At what biaxial strain in the (001) plane does the density of KCrAs2S7 (C2) come to 2.78 g/cm³, within 0.01 g/cm³? To find out, we ran PBEsol calculations in VASP at several settings. The settings open to us are 0, +0.8, +1.6 and +2.4 %, and no runs are possible in between.

At +2.4 %, the first calculation yields 2.75 g/cm³.
Our current value is too low. Physics points the way here: stretching a crystal usually lowers its density. Following that, we moved to +1.6 % and obtained 2.78 g/cm³.
That is close enough to the target of 2.78 g/cm³, and no further runs are needed.